# Strain along [100] under uniaxial stress needed for a given transverse strain in TiAl (P4/mmm)

Search over strain along [100] under uniaxial stress for TiAl (P4/mmm). Target transverse strain: 0.282 % ± 0.050 %. Method PBE, program unnamed. Runs are possible only at -2, -1, +1 and +2 %.

Starting at −2 %: 0.533 %.

Current result: too high. Because a crystal that is stretched in one direction usually shrinks across it, +1 % is the setting to try next. The run gives −0.269 %.

Straight-line estimate: −1.1 %. Next run at −1 %, the nearest available, returns 0.264 %.

The target is met within tolerance after three runs. No further runs.